Pressure as a route to a target basal-plane Drude plasma energy in YB2 (P6/mmm)

At which pressure does the basal-plane Drude plasma energy of YB2 (P6/mmm) reach 5.186 eV, within 0.010 eV? Calculations with BLYP in VASP answer this. Runs can only be done at 0, 3, 6 and 12 GPa.

The first run, at 12 GPa, gives 5.345 eV.

The first run used a setting at one end of the range, and its result was too high. Only settings on one side of it remain. The next run uses 3 GPa and gives 5.189 eV. That meets the target within the tolerance, so the search finishes with two runs.